### Picking one of the films that contain calcium by its surface energy

The goal is a surface energy of 0.806 J/m², within 0.020 J/m². The candidates are 14 films that contain calcium. We calculate them one after the other with PET-OMat-S, using UPET 0.3.1.

For each candidate, the mean nearest-neighbour distance is known from earlier work. Here are the values.

\begin{tabular}{lrrr}
\hline
candidate & crystal structure & film & mean nearest-neighbour distance (Å) \\
\hline
CaMgGe(110) & half-Heusler & 14.4 Å & 2.867 \\
CaMgSi(001) & Pnma & 12.4 Å & 2.796 \\
CaPd2As2(100) & I4/mmm & 4.4 Å & 2.534 \\
CaAl2O4(010) & P2\_1/m & 5.7 Å & 1.945 \\
SrCaSi(010) & Pnma & 7.3 Å & 2.971 \\
CaSiGe(11-20) & R3m & 11.7 Å & 2.624 \\
Ca3Au(010) & Pnma & 9.7 Å & 3.036 \\
CaFeCoP2(100) & I-4m2 & 3.8 Å & 2.309 \\
Cs2CaZnBr6(110) & Fm-3m & 11.8 Å & 2.833 \\
CaZrPN(11-20) & R3m & 7.1 Å & 2.254 \\
Ca2GaAg(010) & Amm2 & 4.1 Å & 2.873 \\
SrCa5(100) & C2/m & 9.7 Å & 3.866 \\
CaSb2(010) & P2\_1/m & 8.6 Å & 3.018 \\
CaAs(10-10) & P-62m & 18.0 Å & 2.793 \\
\hline
\end{tabular}

This rule holds for films that contain calcium in earlier results: if the mean nearest-neighbour distance is larger, the surface energy is mostly lower. It guides the search.

The first candidate is CaZrPN(11-20). The calculation gives 0.874 J/m². The result is too high, so we go to a larger mean nearest-neighbour distance. The next candidate is CaFeCoP2(100) (mean nearest-neighbour distance 2.309 Å). We get 1.433 J/m². With CaFeCoP2(100), we are further from the target than before. The rule of thumb is not exact, and the mean nearest-neighbour distance is not the whole story. We continue. Since the result is too high, we turn to a larger mean nearest-neighbour distance and take Ca3Au(010) (3.036 Å). It gives 0.378 J/m². A straight line through the last two results reaches the target at a mean nearest-neighbour distance of about 2.741 Å. The nearest remaining candidate is CaAs(10-10), with 2.793 Å. We get 0.801 J/m². This matches the target of 0.806 J/m². The search ends here.